Our task is to find the biaxial strain in the (110) plane at which AlN (rock salt) has a band gap of 5.44 eV, within 0.05 eV. We shall do this by running HSE06 calculations in VASP. The crystal structures used here had already been relaxed with r2SCAN, which is a different method. Only the following settings are available for the runs: -4.5, -3, -1.5 and 0 %.

A first run at 0 % returns 6.00 eV. Our first run sat at one end of the range of settings, and the value it gave was too high. The only way forward is towards the other end, so we try -1.5 % next and obtain 5.85 eV.

Using a linear estimate based on the last two runs, the target should lie at about -5.6 %. We try -4.5 %, the nearest available setting, which gives 4.92 eV. Fitting a straight line to the last two runs puts the target at about -2.8 %. Running at the nearest available setting, -3 %, we obtain 5.42 eV. The result is close enough to the target value of 5.44 eV, so no further runs are needed.